## Searching films that contain tin for a chosen surface energy

We look for a crystal among 8 films that contain tin whose surface energy is 1.48 J/m², within 0.01 J/m². The surface energy is calculated with MACE-MPA-0, using MACE 0.3.16, for one candidate after the other.

The mean nearest-neighbour distance of each candidate is known from earlier calculations and is listed below.

| candidate | crystal structure | film | mean nearest-neighbour distance (Å) |
|---|---|---|---|
| Li5Sn2(0001) | R-3m | 13.2 Å | 2.777 |
| GeSnO4(100) | Pmn2_1 | 9.3 Å | 1.909 |
| SnPbTe2(010) | C2/m | 11.5 Å | 3.114 |
| InPtSn(010) | Pmmn | 6.8 Å | 2.762 |
| NiIrSn4(101) | P4/mmm | 10.9 Å | 2.704 |
| NiCuAgSn(110) | F-43m | 8.9 Å | 2.646 |
| CuSn(11-20) | NiAs type | 8.2 Å | 2.621 |
| MoSn2(0001) | P6_222 | 7.4 Å | 2.881 |

We can narrow the search with a trend seen in earlier results for films that contain tin: those with a larger mean nearest-neighbour distance mostly have a lower surface energy.

The first candidate is Li5Sn2(0001), with a surface energy of 0.65 J/m².

Since the result is below the target, we look for a smaller mean nearest-neighbour distance. CuSn(11-20), at 2.621 Å, gives 0.68 J/m².

The value falls short of the target, so we go to a smaller mean nearest-neighbour distance. For GeSnO4(100) (mean nearest-neighbour distance 1.909 Å), the result is 1.48 J/m².

With a result this close to 1.48 J/m², this crystal is the answer, found after three runs.